Search over pressure for a target lattice parameter a in Pt (fcc)

At which pressure does the lattice parameter a of Pt (fcc) come to 3.88 Å, to within 0.01 Å? Calculations with EAM in LAMMPS are used to answer this. Calculations are available only at the following settings: 0, 2.5, 5 and 10 GPa.

The search begins at 0 GPa, where the result is 3.92 Å. So far the result is too high. It is known that pressure usually shortens the lattice parameters. The search therefore moves to 5 GPa, which yields 3.90 Å. A straight line through the last two runs reaches the target at about 10.0 GPa. The nearest available setting is 10 GPa, which gives 3.88 Å. The target is thus met at 10 GPa, with a value of 3.88 Å. The search took three runs.